At which biaxial strain in the (100) plane does the band gap of SnO2 (rutile) come to 1.57 eV, within 0.01 eV? Calculations with r2SCAN, run in VASP 6.6.1, are used to find out. Calculations are available only at -0.75, 0, +0.75 and +1.5 %.

The first run, at -0.75 %, gives 1.82 eV.

A value above the target from the first run, taken at an end of the range, leaves only one direction open. Next in that direction is 0 %, with a result of 1.73 eV.

The last two runs, joined by a straight line, reach the target at approximately +1.33 %. The next run is therefore at +1.5 %, which gives 1.57 eV.

The result is within the tolerance, and no further runs are needed.